The pressure is sought at which the mean nearest-neighbour distance of KLiI2O8 (R-3m) comes to 1.912 Å (tolerance 0.002 Å). Method: CHGNet 0.3.0 in the chgnet package. The search is restricted to the settings 0, 2.5, 5 and 7.5 GPa.

First, at 7.5 GPa, the result is 1.881 Å. Pressure usually brings the atoms closer together. With the value too low, the search moves to 5 GPa, which gives 1.888 Å. Not far enough yet. Further on, at 0 GPa, the result is 1.911 Å. This matches 1.912 Å within the tolerance. The search ends after three runs.